Out of 9 crystals of space group Cm, the goal is one with a formation energy of -1.79 eV/atom, within 0.06 eV/atom. Candidates are calculated one after another with PBEsol in VASP. The mean atomic mass is already known for every candidate, as listed below.

| candidate | mean atomic mass (u) |
|---|---|
| YSc3AlN5 | 32.08 |
| In2Ag2Si | 94.69 |
| MgZn4Cd3O8 | 46.94 |
| ZrHfMo2N4 | 64.71 |
| TaVO5 | 44.56 |
| Tl2Bi2TeSe3 | 148.90 |
| Cd3TeSe2 | 103.80 |
| AlGaIn3As3P2 | 72.79 |
| Al3Ga2Sb2As3 | 68.87 |

Looking at earlier results for crystals of space group Cm, the ones with a higher mean atomic mass mostly show a higher formation energy, so the mean atomic mass serves as a guide in the choice.

I started with Cd3TeSe2, which gives -0.48 eV/atom. Too high. A lower mean atomic mass should help, so MgZn4Cd3O8 is next, with a mean atomic mass of 46.94 u, and it gives -1.45 eV/atom. We are above the target, so I chose YSc3AlN5, which has a lower mean atomic mass (32.08 u). The calculation gives -1.78 eV/atom. So this crystal is the one, found after three runs.